## Finding the pressure that gives Hf2SnPbO6 (P4/mmm) a target density

We ask at which pressure the density of Hf2SnPbO6 (P4/mmm) reaches 9.444 g/cm³, within 0.030 g/cm³. We answer this with PBE calculations in CP2K. Calculations are available only at 0, 3, 6 and 9 GPa.

Our first run uses 0 GPa and returns 9.194 g/cm³.

The result to date is too low. The next step follows from the fact that pressure raises the density. Setting 3 GPa gives 9.352 g/cm³.

A linear estimate from the last two runs points to about 4.7 GPa. We run the closest available setting, 6 GPa. This yields 9.502 g/cm³.

The target of 9.444 g/cm³ lies between the results for 3 GPa and 6 GPa. These are neighbouring settings. Neither result lies within the tolerance. The closest is 6 GPa, with 9.502 g/cm³. Linear interpolation reaches the target at about 4.8 GPa.